For TiGeO4 (Cmmm), the pressure is to be found at which the lattice parameter c comes to 2.919 Å, with a tolerance of 0.001 Å. The runs are done with CHGNet 0.3.0 in the chgnet package. Runs may be carried out at 0, 2.5, 5 and 7.5 GPa, and at no other settings.

At 0 GPa, a value of 2.931 Å is found in the first run. Because pressure usually shortens the lattice parameters, a value that is too high indicates on which side the next setting should lie. The setting 5 GPa was taken and yielded 2.919 Å. The target of 2.919 Å is reached within the tolerance. No further settings were tried.